Search for a target density of states near the Fermi level in a set of films that contain hafnium

The aim is to find, among 9 films that contain hafnium, a crystal whose density of states near the Fermi level is 0.38 states/eV per atom to within 0.03 states/eV per atom. Candidates are calculated one after another using PBEsol in the unnamed plane-wave code.

For each candidate, the mean nearest-neighbour distance has already been calculated. These values are as follows.

```
candidate        crystal structure                    film  mean nearest-neighbour distance (Å)
ZrHfC2(11-20)                P-6m2                   6.7 Å                                 2.07
Hf2Au(110)                  I4/mmm                   6.8 Å                                 2.85
Hf5V2B14(10-11)                  –  15 Å, V at the surface                                 1.99
HfMoAs2(010)                  Imm2                   5.3 Å                                 2.54
HfTa2Nb2C5(010)                 Cm                   4.5 Å                                 2.15
HfN(10-10)               NiAs type                  10.8 Å                                 2.21
HfPtGe2(010)                Pmn2_1                  11.5 Å                                 2.60
HfMoCN(11-20)                 P3m1                   8.9 Å                                 2.10
HfRh3(111)              Cu3Au type                   4.5 Å                                 2.64
```

The selection is guided by a trend seen in earlier results for films that contain hafnium: those with a larger mean nearest-neighbour distance tend to have a higher density of states near the Fermi level.

The first candidate is HfMoAs2(010), with a density of states near the Fermi level of 0.83 states/eV per atom. The last value being too high, HfN(10-10) follows, with a smaller mean nearest-neighbour distance of 2.21 Å. It returns 0.38 states/eV per atom. Since the value is sufficiently close to the target of 0.38 states/eV per atom, this is the crystal that was being looked for. The search required two runs.